At which share of Sr replaced by Ba does the electronic permittivity of Sr4CaO5 (I4/m) come to 4.104, within 0.020? I answered this with PBEsol calculations in the unnamed code. The settings are limited to 0, 25, 50, 75 and 100 %, so any run has to use one of them.

My first run was at 75 %. It gave 4.192. The result lies above the target, but one run says nothing about the direction, so I added a run at 25 %. That gave 3.983. A linear estimate from the last two runs points to about 54 %. I used 50 %, the closest available setting, and it gave 4.094. Since this lies within the tolerance, no further runs were needed. The search took three runs in total.